The question is at which pressure the volume per atom of CoSb6Te2 (P-62m) reaches 24.68 Å³, within 0.08 Å³. Calculations with LDA in the unnamed plane-wave code answer it. The set of accessible settings is limited to 0, 1, 2, 3 and 4 GPa.

A first run at 3 GPa gives 23.90 Å³. Status: the value is too low. Known relation: pressure lowers the volume per atom. Next setting: 2 GPa. Result: 24.25 Å³. Drawing a straight line through the last two runs puts the target at about 0.8 GPa. The run is made at 1 GPa, as close as possible. It gives 24.64 Å³. This lies within the tolerance. The search ends after three runs.